### Biaxial strain in the (0001) plane as a control on the effective hole mass of Sc4GeTe7 (P-3m1)

For Sc4GeTe7 (P-3m1), the question is which biaxial strain in the (0001) plane yields an effective hole mass of 0.44 mₑ within 0.01 mₑ. Calculations with rev-vdW-DF2, carried out in VASP 6.6.1, provide the answer. Calculations are available only at the following settings: -0.8, 0, +0.8 and +1.6 %.

A first calculation at +1.6 % gives a value of 0.50 mₑ.

With the extreme setting already giving too high a value, the search can only proceed in one direction. The next run therefore uses 0 %, and the value it gives is 0.38 mₑ.

A linear estimate from the last two results places the target near +0.80 %. We therefore run at +0.8 %, the closest available setting, and obtain 0.43 mₑ.

With the result now inside the tolerance, the search ends. It required three runs in all.